The biaxial strain in the (001) plane that gives RbMnCuS2 (I-4m2) a chosen band gap

The target is a band gap of 0.261 eV for RbMnCuS2 (I-4m2), within 0.009 eV. The setting to vary is biaxial strain in the (001) plane. Each run uses PBEsol in GPAW. The crystal structures were relaxed beforehand with PBE. The settings at which a calculation may be performed are restricted to -4.5, -3, -1.5 and 0 %.

The search begins at -4.5 %. There the value is 0.200 eV. The first run used a setting at one end of the range. Its result was too low. Only settings on one side remain. The next run uses -1.5 %. It gives 0.314 eV.

A linear estimate from the last two runs points to about -2.9 %. The run at -3 % is the nearest possible. Its value is 0.256 eV. The target is 0.261 eV, and this is within the tolerance. We stop here.